**Searching crystals that contain cadmium for a target maximum zone-centre phonon frequency without LO shift**

Here I try to find, out of 9 crystals that contain cadmium, one whose maximum zone-centre phonon frequency without LO shift is 261 cm⁻¹ within 20 cm⁻¹. Each candidate is calculated separately with rev-vdW-DF2 in VASP 6.6.1.

The table gives the volume per atom of each candidate, taken from earlier calculations.

```
candidate         volume per atom (Å³)
Cd3H4O5 (P-3m1)                  10.81
CdI2 (CdI2 type)                 35.96
CdGeSe (P3m1)                    23.43
CdGeO2 (P4mm)                    14.38
CdPbO2 (P4mm)                    17.84
CdCuO2 (P4/mmm)                  11.69
Cd2Pd (I4/mmm)                   18.46
CdSnS2 (P4mm)                    24.44
CdS (NiAs type)                  20.68
```

For crystals that contain cadmium, a larger volume per atom has mostly gone with a lower maximum zone-centre phonon frequency without LO shift in earlier results, and this guided my choice.

I start with CdGeSe, whose maximum zone-centre phonon frequency without LO shift comes out at 158 cm⁻¹. The result is too low. I move to a smaller volume per atom and try CdS (20.68 Å³), which gives 259 cm⁻¹. So this crystal is the one I was looking for, found after two runs.